Here the task is to find which strain along [001] under uniaxial stress gives W3MoS8 (Imm2) a volume per atom of 17.521 Å³, within 0.020 Å³, and PBE+D3(BJ) calculations in VASP 6.6.1 do the work. We're limited here, because the only settings available for a run are -1.2, 0, +1.2 and +2.4 %.

The first run is at -1.2 %, and it comes out at 17.241 Å³. The value so far is too low, and since stretching a crystal usually gives it more volume, the next setting to try is +1.2 %, which gives 17.516 Å³. That is within the tolerance of the target, so the search stops here.